At which strain along [0001] under uniaxial stress does TaVC2 (R-3m) attain a density of 10.311 g/cm³ within 0.006 g/cm³? I address this question with PBE in VASP 6.6.1. I could only run calculations at 0, +0.75, +1.5 and +2.25 %, so the answer is restricted to these settings.

I start at 0 % and obtain 10.436 g/cm³.

At this point my result was too high. It is known that stretching a crystal usually lowers its density, so the next setting I chose was +1.5 %, and it yielded 10.351 g/cm³.

Drawing a straight line through the two most recent results, I place the target at about +2.21 %. The calculation at +2.25 %, the closest setting available, yields 10.309 g/cm³.

The result agrees with 10.311 g/cm³ within the tolerance, which concluded the search. In total I made three runs.